### Finding a crystal with a given maximum zone-centre phonon frequency without LO shift among crystals that contain niobium

The target is a maximum zone-centre phonon frequency without LO shift of 657.6 cm⁻¹, with a tolerance of 20.0 cm⁻¹. There are 12 crystals that contain niobium to choose from. We calculate them one at a time, with PET-OMat-S in UPET 0.3.1.

Earlier calculations give the bulk modulus of each candidate. The table below lists these values.

```json
[
  {"candidate": "TaNbRhRu5 (Pmm2)", "bulk modulus (GPa)": 250.98},
  {"candidate": "TiNb2CN2 (P-6m2)", "bulk modulus (GPa)": 272.86},
  {"candidate": "Nb2Cu3Ag (R-3m)", "bulk modulus (GPa)": 148.49},
  {"candidate": "Nb4Co4NiRu (P4/mmm)", "bulk modulus (GPa)": 188.41},
  {"candidate": "TaNb2CN2 (P3m1)", "bulk modulus (GPa)": 304.66},
  {"candidate": "TiTa2NbO8 (Cmm2)", "bulk modulus (GPa)": 230.01},
  {"candidate": "HfTi3NbN5 (I4mm)", "bulk modulus (GPa)": 270.49},
  {"candidate": "Ti2NbCN2 (I4/mmm)", "bulk modulus (GPa)": 271.31},
  {"candidate": "Nb3MoN4 (Pmm2)", "bulk modulus (GPa)": 328.63},
  {"candidate": "NbRu2Mo (P4mm)", "bulk modulus (GPa)": 216.14},
  {"candidate": "ZrNbCu2 (Amm2)", "bulk modulus (GPa)": 126.15},
  {"candidate": "Zr4Nb2C3N3 (P-3m1)", "bulk modulus (GPa)": 246.24}
]
```

The bulk modulus is a good guide here. For crystals that contain niobium, earlier results show that a higher bulk modulus mostly means a higher maximum zone-centre phonon frequency without LO shift. We choose candidates with this in mind. First we calculate Nb4Co4NiRu. The result is 215.3 cm⁻¹. The result is below what we want. We turn to TaNb2CN2, which has a higher bulk modulus of 304.66 GPa. Its calculation gives 665.9 cm⁻¹. This crystal is the one we wanted. The search ends after two runs.